Goal: an energy above the undeformed crystal of 0.13 meV/atom for InNi2Sb (Pmn2_1), within 0.04 meV/atom, by varying the strain along [010] under uniaxial stress. All runs use PBE in VASP. The available settings are -1.5, -0.75, +0.75 and +1.5 %. Runs at other settings are not possible.

The search starts at +1.5 % with a result of 0.59 meV/atom. The value from the first run, made at an end of the range, is too high. The settings left all lie on one side. The next run uses -0.75 % and yields -0.15 meV/atom. Next run at +0.75 %, between -0.75 % and +1.5 %, which bracket the target. It gives 0.14 meV/atom. That is close enough to 0.13 meV/atom, and no further runs are made.